We searched for the share of O replaced by F that brought the lattice parameter b of CsCuO (Cmcm) to 10.527 Å, to within 0.009 Å, using PBEsol calculations in Quantum ESPRESSO 7.5. Only a fixed set of settings was available for the simulations: 0, 8.33, 12.5 and 25 %.

The initial run was made at 12.5 % and gave 10.389 Å.

That was too low, and a single run could not show which way to go, so a second run followed at 25 %. It gave 10.530 Å.

This result fell within the tolerance, so no further runs were needed. In all, the search took two runs.